## Finding the biaxial strain in the (001) plane that gives LaSb (rock salt) a target strain normal to the plane

Here we search for the biaxial strain in the (001) plane that brings the strain normal to the plane of LaSb (rock salt) to −0.220 % within 0.040 %, using PBEsol in GPAW. Only -2, -1, +1 and +2 % can be chosen as settings for a run.

At +2 %, the starting point, the result is −0.396 %. So far the result is too low. We know that a crystal that is stretched in a plane usually gets thinner across it, and this tells us which side to move to. The next setting is −1 %, and it gives 0.196 %. A straight line through the last two runs reaches the target at about +1.1 %. The nearest setting available is +1 %, and it gives −0.198 %. This matches the target of −0.220 % within the tolerance, so the search stops after three runs.